A target bulk modulus among crystals of three elements

We look for a bulk modulus of 258 GPa, to within 8 GPa, among 12 crystals of three elements, calculating the candidates one by one with PET-OMat-S in UPET.

For each candidate, the volume per atom is available from previous calculations and is listed below.

| candidate | volume per atom (Å³) |
|---|---|
| Ag2PdSn (Pmmn) | 18.204 |
| Fe3Co2Ni (P4/mmm) | 11.460 |
| Al2TeC (R3m) | 19.438 |
| Zn5CoO6 (P3m1) | 12.393 |
| LiCo2O4 (spinel) | 9.273 |
| VCrN2 (P4/mmm) | 8.757 |
| CoNi2Pt (P2/m) | 12.206 |
| CdSnS2 (Pmmm) | 22.933 |
| Ta3Nb5N8 (P3m1) | 11.046 |
| LiCeBi (half-Heusler) | 27.134 |
| Co3NiB2 (Fmm2) | 8.659 |
| TiPdSi2 (Pmn2_1) | 14.538 |

Among crystals of three elements, a larger volume per atom has mostly gone together with a lower bulk modulus in earlier results. This helps us decide which candidate to try.

We start with CoNi2Pt, which gives 179 GPa. Since this falls short, the next candidate should have a smaller volume per atom. We take Co3NiB2, with 8.659 Å³, and get 260 GPa. With this result inside the tolerance, the search has found its crystal after two runs.